## Setting the uniaxial stress of SrSi2 (I4_1/amd) through control of strain along [001] under uniaxial stress

Calculations with r2SCAN in GPAW 26.7.0 serve to establish the strain along [001] under uniaxial stress at which SrSi2 (I4_1/amd) attains a uniaxial stress of 2.966 GPa, within 0.300 GPa. The available runs are restricted to the settings -2.4, -1.2, +1.2 and +2.4 %.

The initial run is made at -2.4 % and gives -3.689 GPa.

It is known that more stretching needs more tensile stress. With the present value too low, the appropriate next setting is +1.2 %, and it gives 1.632 GPa.

A linear estimate from the last two runs places the target near +2.1 %. The closest setting available, +2.4 %, yields 3.172 GPa.

This lies within the tolerance, and the search is complete after three runs.